**Locating a desired effective hole mass among crystals that contain nitrogen**

This section looks among 12 crystals that contain nitrogen for one whose effective hole mass lies within 0.02 mₑ of 0.63 mₑ. Each candidate was calculated in turn with PBE+D3 in CP2K. Before these calculations, I relaxed the crystal structures with PBE.

Earlier calculations give the band gap for every candidate, as shown below.

```
candidate   structure  band gap (eV)
Si3Ge3N8         Imm2           2.05
Zn2GeSnN4          Pc           0.83
AlGa3In2N6       P3m1           0.50
Al4GaBN6           Cm           3.45
Ge2SiN4           R3m           1.87
B4P3N            Pmm2           0.77
Al6GaAs6N        Imm2           0.95
Ge2N2O         Cmc2_1           2.65
Al2Ga3InN6         Cm           1.62
AlGa5N6            Cm           2.03
Al2B3PN4         Imm2           0.98
B2PN            P-4m2           0.52
```

Among crystals that contain nitrogen, a larger band gap has mostly gone with a larger effective hole mass in earlier results. This guided the choice of candidates.

A first calculation for Al4GaBN6 gave 0.79 mₑ.

The value was too high. Si3Ge3N8 has a smaller band gap (2.05 eV) and gave 0.78 mₑ.

This is too high, so I turned to a crystal with a smaller band gap: Al2Ga3InN6, whose band gap is 1.62 eV. It gave 0.54 mₑ.

From the last two results, a linear estimate pointed to a band gap of about 1.78 eV. Among the remaining candidates, Ge2SiN4 was closest, with 1.87 eV, and its result was 0.71 mₑ.

The search ended without a match. From the results so far and the rule that guided the search, the wanted crystal should have a band gap between 1.62 eV and 1.87 eV, yet none of the untried candidates falls in that range. The closest result was that of Ge2SiN4, at 0.71 mₑ.